Using GPAW with LDA, we search for the strain along [100] under uniaxial stress at which the density of TaGe2 (I4/mmm) equals 11.58 g/cm³ within 0.01 g/cm³. The set of available settings is limited to 0, +1, +2 and +3 %.

At 0 %, the first calculation gives 11.62 g/cm³.

The value so far is too high. Since stretching a crystal usually lowers its density, the next setting should be +2 %, which gives 11.52 g/cm³.

A straight line through the last two runs reaches the target at about +0.8 %. The nearest available setting is +1 %, which gives 11.57 g/cm³.

This result is close enough to the target, so no further runs are needed.

All of the runs mentioned in this section are set out in the table below, in order of when they were carried out.

| strain (%) | density (g/cm³) |
|---|---|
| 0 | 11.62 |
| 2 | 11.52 |
| 1 | 11.57 |